Screening chlorine-doped crystals for a given change in volume per atom

A change in volume per atom of 4.90 %, within 0.20 %, is sought among 11 chlorine-doped crystals. Candidates are calculated one after another with PET-OMat-S in UPET. The following table shows the distance to the site's neighbours for each candidate, taken from earlier calculations.

```json
[
  {"candidate": "YSe", "crystal structure": "I4/mmm", "defect": "Cl-doped, −2.4% biaxial strain in the (001) plane, cell of 32 atoms", "mean distance to neighbours (Å)": 2.893},
  {"candidate": "TiWC2", "crystal structure": "R-3m", "defect": "Cl-doped, cell of 52 atoms", "mean distance to neighbours (Å)": 2.506},
  {"candidate": "MgPbSeS", "crystal structure": "R3m", "defect": "Cl-doped, cell of 28 atoms", "mean distance to neighbours (Å)": 2.733},
  {"candidate": "Cd4TeSeS2", "crystal structure": "Pmm2", "defect": "Cl-doped, cell of 32 atoms", "mean distance to neighbours (Å)": 2.860},
  {"candidate": "Nb2O5", "crystal structure": "C2/c", "defect": "Cl-doped, cell of 28 atoms", "mean distance to neighbours (Å)": 2.492},
  {"candidate": "Nb3S4", "crystal structure": "P6_3/m", "defect": "Cl-doped, cell of 28 atoms", "mean distance to neighbours (Å)": 2.692},
  {"candidate": "GaCuS2", "crystal structure": "Cm", "defect": "Cl-doped, −1% biaxial strain in the (10-10) plane, cell of 32 atoms", "mean distance to neighbours (Å)": 2.498},
  {"candidate": "PbTiO3", "crystal structure": "P4mm", "defect": "Cl-doped, cell of 30 atoms", "mean distance to neighbours (Å)": 2.469},
  {"candidate": "NbBiO4", "crystal structure": "Pnna", "defect": "Cl-doped, cell of 48 atoms", "mean distance to neighbours (Å)": 2.563},
  {"candidate": "Hf2S", "crystal structure": "Cmcm", "defect": "Cl-doped, −0.75% biaxial strain in the (11-20) plane, cell of 24 atoms", "mean distance to neighbours (Å)": 2.670},
  {"candidate": "Zn2Cd2HgS5", "crystal structure": "R3m", "defect": "Cl-doped, cell of 30 atoms", "mean distance to neighbours (Å)": 2.866}
]
```

Earlier results for chlorine-doped crystals show that those with a larger distance to the site's neighbours mostly have a smaller change in volume per atom. This trend guided the choice of candidates.

First, Cl-doped PbTiO3 is tried. It gives a change in volume per atom of 8.02 %. This exceeds the target. Cl-doped Hf2S is chosen next, since its distance to the site's neighbours of 2.670 Å is larger. The result is -0.18 %. From the last two results, a linear estimate gives a distance to the site's neighbours of about 2.545 Å. The next candidate is Cl-doped NbBiO4, with 2.563 Å. It gives 4.05 %. A straight line through the two latest results points to a distance to the site's neighbours near 2.541 Å. Cl-doped TiWC2 has a distance to the site's neighbours of 2.506 Å, the closest among those left. The result is 2.55 %. Contrary to the rule of thumb, Cl-doped TiWC2 gives a result further from the target. The distance to the site's neighbours does not account for everything. The search continues. With the value below the target, a candidate with a smaller distance to the site's neighbours is needed, and Cl-doped Nb2O5 (2.492 Å) gives 5.02 %. The crystal meets the condition. The search took five runs.